We want to find the biaxial strain in the (001) plane at which Zr2SiSnO8 (I-4m2) has a band gap of 5.146 eV, to within 0.005 eV. The calculations are done with HSE06@PBE in GPAW 26.7.0. Structural relaxation was done beforehand, with PBE. Keep in mind that calculations are possible at -1, 0, +1 and +2 % and at no other settings.

We start at 0 % and obtain 5.185 eV.

Too high. To learn the direction, we make a second run at +1 %, which yields 5.144 eV.

With this, the target of 5.146 eV is met within the tolerance, and the search stops.